Which of 11 films that contain selenium has an ionisation energy of 4.8 eV, within 0.1 eV? The ionisation energy is calculated with PBE in GPAW 26.7.0, one candidate at a time. Earlier calculations give the mean nearest-neighbour distance of each candidate:

| candidate | crystal structure | film | mean nearest-neighbour distance (Å) |
|---|---|---|---|
| GaTlTeSe(100) | P4/mbm | 8.5 Å | 2.717 |
| Mg2Cd3Te4Se(010) | Cm | 4.6 Å | 2.686 |
| BeSe(110) | zinc blende | 3.7 Å | 2.143 |
| In2SeS2(100) | C2 | 9.9 Å | 2.545 |
| In2CdSe4(101) | I-42m | 10.6 Å | 2.568 |
| Pb3TeSeS(010) | Imm2 | 6.3 Å | 2.843 |
| MgPbSeS(11-20) | R3m | 4.0 Å | 2.543 |
| CsRbLu2Se4(010) | C2/m | 6.3 Å | 2.939 |
| ZrGeSeO3(001) | – | 11 Å, Se at the surface | 1.960 |
| CaSe(001) | rock salt | 14.9 Å | 2.950 |
| LiGaSe2(11-20) | R3m | 8.1 Å | 2.388 |

Among films that contain selenium, a larger mean nearest-neighbour distance has mostly gone with a lower ionisation energy in earlier results, and the choice follows this.

The first candidate is In2SeS2(100), with an ionisation energy of 5.9 eV. The result is too high. CaSe(001), with the larger mean nearest-neighbour distance of 2.950 Å, follows and gives 4.8 eV. The result meets 4.8 eV within the tolerance, and this crystal is the one looked for.